Hg3AsSe4I (P6_3mc): band gap against pressure

At which pressure does Hg3AsSe4I (P6_3mc) have a band gap of 1.102 eV, within 0.005 eV? To be answered by PBEsol calculations in GPAW. Runs are available only at 0, 1.5, 3 and 4.5 GPa.

The first calculation, at 0 GPa, gives 1.193 eV. Result of the first run is above the target. That run already sat at the limit of the range, so the search can only move one way. 1.5 GPa gives 1.118 eV. Still short of the target. Further on at 3 GPa gives 1.092 eV. Between 1.5 GPa and 3 GPa, which are neighbours among the available settings, the result passes 1.102 eV, but neither run is within tolerance. Best available: 3 GPa, 1.092 eV. Estimated crossing by linear interpolation: about 2.4 GPa.

All runs described above, in the order they were made:

```
pressure (GPa)  band gap (eV)
0                       1.193
1.5                     1.118
3                       1.092
```